Which of the crystals of space group Pbcn meets a target minimum optical phonon frequency

The aim is to find, among 12 crystals of space group Pbcn, one with a minimum optical phonon frequency of 66.53 cm⁻¹, give or take 3.00 cm⁻¹. Candidates are calculated one by one with PBE in VASP. For every candidate, earlier calculations provide the volume per atom, listed below.

```
candidate  volume per atom (Å³)
Y2O3                      14.30
Ga2O3                      9.84
ZrO2                      12.73
MgH2                      10.01
GeO2                       9.55
SnO2                      12.37
SiO2                       7.89
In2O3                     12.86
CdF2                      15.73
ZnF2                      12.04
MgF2                      11.14
TiO2                      10.50
```

Previous results for crystals of space group Pbcn point to a simple pattern. Where the volume per atom is larger, the minimum optical phonon frequency is mostly lower, and the search follows that. The first candidate is Ga2O3, with a minimum optical phonon frequency of 127.32 cm⁻¹. The result is above the target. Moving to a larger volume per atom, we try ZnF2 (12.04 Å³), which gives 110.34 cm⁻¹. Too high, so the next pick has a larger volume per atom. That is In2O3, at 12.86 Å³, and it comes out at 91.35 cm⁻¹. Using a linear estimate, a volume per atom of about 13.93 Å³ should hit the target. The best match left is Y2O3, with 14.30 Å³, and its result is 93.80 cm⁻¹. The value for Y2O3 drifted away from the target despite its volume per atom. So volume per atom is not all that matters, and the search carries on. With the result too high, the search moves to CdF2, whose volume per atom of 15.73 Å³ is larger, and obtains 65.36 cm⁻¹. This crystal meets the target, so the search is done.